# Screening crystals of four elements by longitudinal speed of sound

The target is a longitudinal speed of sound of 7.285 km/s, within 0.200 km/s, and the candidates are 8 crystals of four elements. Calculations with PBEsol in the unnamed code are run for one of them at a time. Each candidate's mean atomic mass is known in advance. Here they are.

| candidate | structure | mean atomic mass (u) |
|---|---|---|
| GaB2SbAs2 | P3m1 | 60.5 |
| MgAg2SnSe4 | I-42m | 84.3 |
| Y3BiSe2O4 | Amm2 | 69.8 |
| Ba2Ag2BiAs | P-6m2 | 129.1 |
| TiV2CN2 | P-6m2 | 31.6 |
| Ca6BiSbN2 | Fm-3m | 59.9 |
| Ta4Cr3RuN4 | I4mm | 86.4 |
| MgCdPb2P4 | I-4 | 84.4 |

Among crystals of four elements, a higher mean atomic mass has mostly gone with a lower longitudinal speed of sound in earlier results. We use this to decide which candidate to try.

We start with MgCdPb2P4, which gives 4.018 km/s. That is too low, so we turn to a crystal with a lower mean atomic mass: TiV2CN2, whose mean atomic mass is 31.6 u. It gives 9.854 km/s. If we draw a straight line through the last two results, the target falls at a mean atomic mass of roughly 54.8 u. The closest candidate left is Ca6BiSbN2, at 59.9 u, which yields 5.419 km/s. After three runs, the search ends without a match. Going by the results so far and the rule we used to guide the search, the crystal we want should have a mean atomic mass between 31.6 u and 59.9 u. None of the untried candidates lies in that interval. The closest result was that of Ca6BiSbN2, at 5.419 km/s.